The question was which of 8 crystals that contain molybdenum had a Fermi velocity of 3.27 ×10⁵ m/s, within 0.20 ×10⁵ m/s. The Fermi velocity was calculated for one candidate at a time with rSCAN in GPAW 26.7.0. Structural relaxation had been done beforehand with PBEsol.

Each candidate's mean atomic mass had been known before the search and is given here.

| candidate | structure | mean atomic mass (u) |
|---|---|---|
| MoGe2 | I4/mmm | 80 |
| Co3Mo | Cu3Au type | 68 |
| NbWMo2 | Heusler | 117 |
| NiMo | P4/mmm | 77 |
| TiNbMo2 | Heusler | 83 |
| WMo3 | R-3m | 118 |
| TaNbMo2 | Heusler | 116 |
| TaMo2 | I4/mmm | 124 |

Earlier results for crystals that contain molybdenum showed that those with a higher mean atomic mass mostly had a higher Fermi velocity, and this guided the choice of candidates.

1. The first candidate was WMo3, whose Fermi velocity came out as 8.04 ×10⁵ m/s.
2. The value lay above the target, so Co3Mo, with a lower mean atomic mass (68 u), followed. It gave 3.00 ×10⁵ m/s.
3. The straight line through the last two points reached the target at a mean atomic mass near 71 u. The next candidate was therefore NiMo, whose mean atomic mass is 77 u. It gave 4.08 ×10⁵ m/s.

After three runs, the search ended without a match. The results so far and the rule that guided the search placed the mean atomic mass of the wanted crystal between 68 u and 77 u, but none of the untried candidates fell in that range. The closest result was that of Co3Mo, at 3.00 ×10⁵ m/s.